# Matching a specified volume per atom among crystals of space group Fmmm

This search determines which of 14 crystals of space group Fmmm reaches a volume per atom of 18.52 Å³ within 0.70 Å³. The volume per atom is obtained with r2SCAN in the unnamed plane-wave code, for one candidate per run. The following table gives the mean atomic mass of every candidate, which is available in advance.

| candidate | mean atomic mass (u) |
|---|---|
| Cr | 52.0 |
| Al | 27.0 |
| Pd | 106.4 |
| Ni | 58.7 |
| Re | 186.2 |
| Se | 79.0 |
| V | 50.9 |
| B | 10.8 |
| ZrB2 | 37.6 |
| In | 114.8 |
| C | 12.0 |
| Ti | 47.9 |
| Hf | 178.5 |
| Nb | 92.9 |

For crystals of space group Fmmm, earlier results indicate that mean atomic mass and volume per atom mostly rise together: a higher mean atomic mass goes with a larger volume per atom. This relation is used to select candidates.

The search begins with In, which gives 27.59 Å³.

To lower the result, ZrB2 is chosen, whose mean atomic mass is lower (37.6 u). Its value is 12.48 Å³.

Linear estimate: target at mean atomic mass ≈ 68.5 u. Nearest remaining candidate: Ni, mean atomic mass 58.7 u. Result: 11.53 Å³.

The result for Ni moved away from the target, contrary to the rule of thumb. Mean atomic mass therefore does not determine the outcome alone. The search continues. To raise the result, Nb is chosen, whose mean atomic mass is higher (92.9 u). Its value is 18.72 Å³.

This is the crystal that was looked for. No further candidates are examined.